Using PBEsol in Quantum ESPRESSO, we calculate the density of states near the Fermi level of 14 crystals that contain vanadium one by one until a value of 0.49 states/eV per atom, within 0.04 states/eV per atom, is found.

As a starting point, the table below gives the mean nearest-neighbour distance of each candidate, taken from earlier calculations.

| candidate | structure | mean nearest-neighbour distance (Å) |
|---|---|---|
| HfVWC2 | R3m | 2.119 |
| VW2CN2 | P3m1 | 2.131 |
| V3Ge | Pm-3n | 2.421 |
| TiTa2VC4 | P2/m | 2.149 |
| ScVSi2 | Pmc2_1 | 2.470 |
| VNi3 | I4/mmm | 2.461 |
| Ta3V2N5 | P-6m2 | 2.143 |
| Sr2VFeO6 | P4/mmm | 2.036 |
| NbVO4 | Imm2 | 1.858 |
| ZrTi2VC4 | C2/m | 2.134 |
| Ti2VMn4W | R-3m | 2.493 |
| VPt3 | Cu3Au type | 2.733 |
| V6GeSn | P-6m2 | 2.591 |
| VAl | Cmmm | 2.627 |

The choice of the next candidate follows a tendency seen in earlier results for crystals that contain vanadium, where a larger mean nearest-neighbour distance mostly goes with a higher density of states near the Fermi level.

The first candidate is ScVSi2, with a density of states near the Fermi level of 0.35 states/eV per atom. This is too low, so a crystal with a larger mean nearest-neighbour distance comes next: V6GeSn, whose mean nearest-neighbour distance is 2.591 Å. It gives 1.24 states/eV per atom. A linear estimate from the last two results places the target near a mean nearest-neighbour distance of 2.489 Å. The closest remaining candidate is Ti2VMn4W (2.493 Å), which yields 0.60 states/eV per atom. The search ends here without a match for the target of 0.49 states/eV per atom. The results obtained so far, read alongside the guiding rule, indicate that the wanted crystal should have a mean nearest-neighbour distance between 2.470 Å and 2.493 Å. No candidate that remains untried has a mean nearest-neighbour distance in this interval. Of the crystals computed, Ti2VMn4W came closest, with a value of 0.60 states/eV per atom.